We wish to determine the thickness of a film with (100) faces that brings the electron affinity of GeO2 (rutile) to 5.822 eV, to within 0.010 eV. The calculations are made in GPAW 26.7.0 with HSE06@PBE. All structures had been relaxed beforehand, using r2SCAN. It should be kept in mind that runs are possible at 4.4, 6.6, 8.9 and 11.1 Å and at no other settings.

To begin with, we try 4.4 Å, and the result is 5.561 eV.

With the first run at an end of the range and its result too low, the remaining candidates lie on one side. 6.6 Å is run next and gives 5.671 eV.

We are still short of the target, although the direction is right. We therefore proceed to 8.9 Å and find 5.755 eV.

The direction was correct, but the target has not yet been reached. Continuing to 11.1 Å, we obtain 5.818 eV.

This lies within the tolerance, and we stop the search at this point.